For Ga3AsP2 (P3m1), which biaxial strain in the (0001) plane brings the minimum direct gap to 1.138 eV? We accept a result within 0.005 eV. Calculations are done with LDA (VWN), using FLEUR. The atomic positions and cells were first relaxed with PBEsol. Only -2.25, -1.5, -0.75 and 0 % can be used as settings.

First run: 0 %. Result: 1.050 eV. As the first run was made at an end of the range and fell short, there is just one direction left to explore. Trying -1.5 % gives 1.137 eV. The tolerance is met, and no further run is needed.